Search across 8 crystals that contain nitrogen. Target minimum direct gap: 3.79 eV ± 0.08 eV. Each candidate is run with PBEsol in ABINIT 10.8.3.

Mean atomic mass is already known for all candidates:

| candidate | mean atomic mass (u) |
|---|---|
| AlGa4InN6 (Cm) | 42 |
| Y3AlIn4N8 (C222) | 54 |
| YScInN3 (Imm2) | 48 |
| Al7GaN8 (Cmmm) | 23 |
| ScGaIn4N6 (P3) | 55 |
| YGaIn4N6 (P3) | 58 |
| Ge2N2O (Cmc2_1) | 38 |
| YScN2 (P-4m2) | 40 |

The choice follows a trend seen before in crystals that contain nitrogen. A higher mean atomic mass there mostly means a smaller minimum direct gap.

1. Run 1, Ge2N2O: 2.92 eV.
2. The result is below target, so Al7GaN8, with a lower mean atomic mass of 23 u, is next. It gives 3.74 eV.

This crystal meets the target within tolerance. The search stops here.